The question here is at which strain along [11-20] under uniaxial stress the density of ZrHf2MoN4 (P3m1) reaches 10.856 g/cm³, within 0.007 g/cm³. I answered it with PBEsol calculations in VASP. The set of possible settings is 0, +0.8, +1.6 and +2.4 %, and no others can be run.

The first calculation is at +2.4 %. The result is 10.806 g/cm³. So far the result is too low. Since stretching a crystal usually lowers its density, the next setting should be +1.6 %. The run with +1.6 % gives 10.855 g/cm³. This meets the target of 10.856 g/cm³. The answer is +1.6 %, with 10.855 g/cm³. It took two runs in total.